Among 14 films with (110) faces, we calculate the maximum atomic spin moment of one candidate at a time with PBE in FLEUR, looking for one within 0.10 μB of 2.56 μB.

Earlier calculations already give the density of states near the Fermi level of each candidate, as listed below.

<table>
<tr><th>candidate</th><th>crystal structure</th><th>film</th><th>DOS within 0.2 eV of the Fermi level (states/eV per atom)</th></tr>
<tr><td>AlFe2Sn(110)</td><td>–</td><td>8 Å, Sn at the surface</td><td>1.0</td></tr>
<tr><td>MnGa(110)</td><td>P4/mmm</td><td>9.6 Å</td><td>0.7</td></tr>
<tr><td>Ni2AuIr(110)</td><td>Pmmm</td><td>8.7 Å</td><td>1.5</td></tr>
<tr><td>Mn2ZnAl(110)</td><td>P4/mmm</td><td>7.7 Å</td><td>0.9</td></tr>
<tr><td>AlFe3(110)</td><td>Fm-3m</td><td>8.1 Å</td><td>1.0</td></tr>
<tr><td>MgTiCu2(110)</td><td>P4/mmm</td><td>6.6 Å</td><td>0.9</td></tr>
<tr><td>TiTa(110)</td><td>–</td><td>9 Å, Ti at the surface</td><td>1.7</td></tr>
<tr><td>FeRh(110)</td><td>CsCl type</td><td>12.8 Å</td><td>0.9</td></tr>
<tr><td>Fe2NiCu(110)</td><td>P4/mmm</td><td>7.1 Å</td><td>0.8</td></tr>
<tr><td>FeNi(110)</td><td>P4/mmm</td><td>8.9 Å</td><td>0.9</td></tr>
<tr><td>Fe3Ni5Ru2(110)</td><td>–</td><td>9 Å, Ru at the surface</td><td>1.1</td></tr>
<tr><td>NiAu(110)</td><td>P4/mmm</td><td>10.4 Å</td><td>1.4</td></tr>
<tr><td>Fe(110)</td><td>bcc</td><td>4.0 Å</td><td>1.2</td></tr>
<tr><td>CoRu2Sn(110)</td><td>Heusler</td><td>8.8 Å</td><td>1.6</td></tr>
</table>

Earlier results for films with (110) faces offer a useful guide: those with a higher density of states near the Fermi level mostly have a smaller maximum atomic spin moment.

The first candidate is Mn2ZnAl(110), with a maximum atomic spin moment of 3.26 μB.

That is too high, so the next pick has a higher density of states near the Fermi level: Fe3Ni5Ru2(110), at 1.1 states/eV per atom. It gives 2.76 μB.

Drawing a straight line through the last two points suggests a density of states near the Fermi level of roughly 1.2 states/eV per atom. The nearest remaining candidate is Fe(110) (1.2 states/eV per atom), which gives 2.59 μB.

With this result, the search is over: this is the crystal we wanted, found after three runs.